**Screening crystals of three elements for a target maximum zone-centre phonon frequency without LO shift**

This memo tracks a search over 15 crystals of three elements. Target maximum zone-centre phonon frequency without LO shift: 669 cm⁻¹, within 30 cm⁻¹. Runs use PET-OMAD-S in UPET, one crystal at a time.

The candidates and their volume per atom, as found in earlier calculations, are as follows.

```
candidate  structure  volume per atom (Å³)
GeSn2N4           Pm                14.729
Ca2GaSb         Amm2                26.942
CsAsCl4         Cmmm                34.152
ZrHf4N5         I4/m                11.449
Ta4NbC5         C2/m                10.962
Pb4CCl4       I4/mmm                24.357
AlIn3As4       P-4m2                26.805
TiHgPd2      Heusler                15.967
CsInS2          R-3m                26.168
Ge3SnS4         Cmmm                20.153
Ge3Sn3N8        R-3m                11.572
Zr2Al3Sn3      P-4m2                19.916
TaWGe2          R-3m                17.009
Ba2AsCl         R-3m                35.429
ZrSi5N8        F-43m                 9.234
```

Guide for the choice: among crystals of three elements, a larger volume per atom has mostly come with a lower maximum zone-centre phonon frequency without LO shift in earlier results.

1. Start: ZrHf4N5, with a maximum zone-centre phonon frequency without LO shift of 554 cm⁻¹.
2. Too low. We choose ZrSi5N8, with a smaller volume per atom of 9.234 Å³. It gives 1048 cm⁻¹.
3. The last two results, on a straight line, point to a volume per atom of about 10.933 Å³. Ta4NbC5 (10.962 Å³) is nearest and gives 671 cm⁻¹.

The target was 669 cm⁻¹. This crystal meets it, so the search stops.